Which of these 14 films that contain zirconium reaches an electron affinity of 4.9 eV, to within 0.1 eV? To find out, we run PBE calculations in GPAW 26.7.0, one crystal after another. Earlier calculations give the band gap of all candidates, collected in the following table.

```
candidate          crystal structure                     film  band gap (eV)
ZrSnSe4(110)                    Imma                    5.4 Å            0.7
ZrSiO4(100)                    I-4m2                    7.5 Å            3.1
ZrGeSeO3(001)                      –  11 Å, Se at the surface            0.3
Sr2ZrHfO6(001)                P2_1/c                   11.7 Å            3.7
Zr2Rh2BiSb(11-20)                R3m                    9.0 Å            0.2
ZrSiN2O(010)                      Cc                    5.7 Å            2.4
ZrGeO4(010)                   P2_1/m                    5.6 Å            3.4
ZrSiC2(11-20)                    R3m                    9.9 Å            0.7
Zr2Hf3O10(001)                     –   8 Å, Zr at the surface            2.9
Zr2Ti2SeO7(100)                    –   8 Å, Se at the surface            2.5
ZrCoBi(110)             half-Heusler                    8.8 Å            0.2
ZrWN2O2(010)                      Pc                   10.2 Å            2.1
BaSrZrHfO6(100)                  I-4                    8.8 Å            3.5
ZrTiPb2O6(010)                  Amm2                    8.0 Å            2.5
```

For films that contain zirconium, earlier calculations suggest that as band gap rises, electron affinity tends to fall. The choice of the next candidate follows this trend.

To begin, we calculate ZrGeO4(010) and obtain 3.6 eV. The result is below the target. Next is ZrWN2O2(010), whose band gap is smaller at 2.1 eV, and it comes out at 5.0 eV. The result of 5.0 eV for ZrWN2O2(010) is within tolerance, and the search ends here after two runs.